The aim is to find, among 16 crystals of three elements, one with a maximum zone-centre phonon frequency without LO shift of 586.3 cm⁻¹ (tolerance 30.0 cm⁻¹). Each candidate is calculated in turn with PET-MAD-S 1.6 in UPET. Known volumes per atom from earlier calculations, per candidate:

```
candidate  structure  volume per atom (Å³)
Cd3Te2Se       I-4m2                33.048
HfMo2N3           Cm                10.723
CaIn2O4       spinel                14.236
Ta4SiC3     P6_3/mmc                12.312
CaMoO4        I4_1/a                12.985
PtPb3S8         R-3m                25.242
GaIn5P6           Cm                24.737
Zn2TeS          P3m1                23.960
Hf2CN          P-3m1                12.027
SiPbO4           I-4                17.926
HfPdGe        P4/nmm                18.258
AlIn2Bi3        P3m1                36.219
Mg10GaTl          C2                22.093
TaNb3Sb4        Pmm2                21.398
Ta2WN3         P-6m2                10.546
Ge4Te3Se          Pm                26.979
```

Among crystals of three elements, a larger volume per atom has mostly gone with a lower maximum zone-centre phonon frequency without LO shift in earlier results, so the search uses that.

Starting with Zn2TeS, the maximum zone-centre phonon frequency without LO shift comes out as 291.1 cm⁻¹. Since the value is too low, a smaller volume per atom is needed. CaIn2O4, with 14.236 Å³, gives 601.0 cm⁻¹. This crystal meets the target within the tolerance. Total: two runs.